We have 13 crystals that contain sulfur. We want one with a density of 3.93 g/cm³, give or take 0.20 g/cm³. Each candidate is calculated separately with PET-OMat-S in UPET.

The mean atomic mass does not need to be calculated. The table below gives it for every candidate.

| candidate | mean atomic mass (u) |
|---|---|
| NiPdRh4S8 (F-43m) | 59.52 |
| GaInCu2S4 (I-4) | 54.98 |
| Hg5Te2S3 (R3m) | 135.43 |
| LiGa2CuS4 (I-4) | 42.27 |
| Mg3Zn2Cd5Se4S6 (P1) | 63.70 |
| NaFeP2S7 (C2) | 33.20 |
| CoSbS (Pmn2_1) | 70.92 |
| Zn2Pb2Se3S (Pm) | 101.77 |
| Cd3Te2S (P3m1) | 104.08 |
| PbSnS3 (R3m) | 84.42 |
| NaLiS2 (P6_3/mmc) | 23.51 |
| MgZn2Se2S (P-3m1) | 57.51 |
| Li2NbBiS6 (R-3) | 50.81 |

We can use earlier results for crystals that contain sulfur. In these, a higher mean atomic mass usually comes with a higher density. So the mean atomic mass helps us choose.

The first candidate is NaFeP2S7. Its density comes out as 2.24 g/cm³.

The value lies below the target. The next candidate should have a higher mean atomic mass. Mg3Zn2Cd5Se4S6 has 63.70 u, and it gives 4.18 g/cm³.

By a straight line through the last two points, the target lies near 59.77 u in mean atomic mass. NiPdRh4S8 (59.52 u) is nearest and gives 5.82 g/cm³.

This step did not help. The result for NiPdRh4S8 went the wrong way. The mean atomic mass is only a rough guide. So we keep searching. Being too high, the result calls for a lower mean atomic mass. LiGa2CuS4, with 42.27 u, gives 3.58 g/cm³.

A linear estimate from the last two results places the target near a mean atomic mass of 44.97 u. The closest remaining candidate is Li2NbBiS6, at 50.81 u, giving 3.92 g/cm³.

So this crystal matches the target of 3.93 g/cm³. We can stop the search now.